Finding the number of layers that gives SnSeS (P3m1) a chosen effective hole mass

The target is an effective hole mass of 0.35 mₑ for SnSeS (P3m1), within 0.01 mₑ. The setting to vary is the number of layers. Each run uses LDA in GPAW 26.7.0. The structures used here come from a relaxation with PBE+D3(BJ). The available settings are 1, 2, 3 and 4 layers. No others can be used.

The search begins at 4 layers. This gives 0.45 mₑ. An extreme setting was tried first. The value there is too high. Only one direction is left open. Setting 2 layers is run next. It yields 0.43 mₑ. The last step went the right way but not far enough. So the next run is at 1 layer, further on. It gives 0.35 mₑ. This is within the tolerance. The search ends.

All runs from the steps above are collected below in the order in which they were made.

| layers | hole mass (mₑ) |
|---|---|
| 4 | 0.45 |
| 2 | 0.43 |
| 1 | 0.35 |